Finding a crystal with a required minimum direct gap among crystals that contain magnesium

This section shows how to search a set of 9 crystals that contain magnesium for a minimum direct gap of 3.47 eV, within 0.20 eV. The minimum direct gap of each candidate is calculated in turn with LDA in Elk. It should be mentioned that the crystal structures were taken from an earlier relaxation with PBE+D3(BJ). We already know the mean atomic mass of all candidates. It is listed below.

```
candidate  structure  mean atomic mass (u)
Mg2BrCl3        P3m1                  39.1
MgBr2           R-3m                  61.4
MgSnO2          P4mm                  43.8
Mg2PI            R3m                  51.6
MgF2            R-3m                  20.8
MgCdCl4         C2/m                  46.4
MgPbO2          P4mm                  65.9
MgCdPI          P3m1                  73.6
MgCl2           R-3m                  31.7
```

To choose among the candidates, we can draw on earlier results for crystals that contain magnesium. In these, crystals with a higher mean atomic mass mostly have a smaller minimum direct gap.

1. Our starting candidate is MgSnO2, whose minimum direct gap is found to be 1.88 eV.
2. Since the value is too low, the next candidate should have a lower mean atomic mass. We take MgF2 (20.8 u) and find 6.38 eV.
3. The last two results define a straight line, which reaches the target at a mean atomic mass of approximately 35.7 u. The remaining candidate nearest to this is Mg2BrCl3, with 39.1 u, and it gives 4.24 eV.

In summary, the search closes without a result. The results so far and the guiding rule point to a mean atomic mass between 39.1 u and 43.8 u, but no untried candidate lies in that range. Across three runs, the closest value was 4.24 eV, obtained for Mg2BrCl3.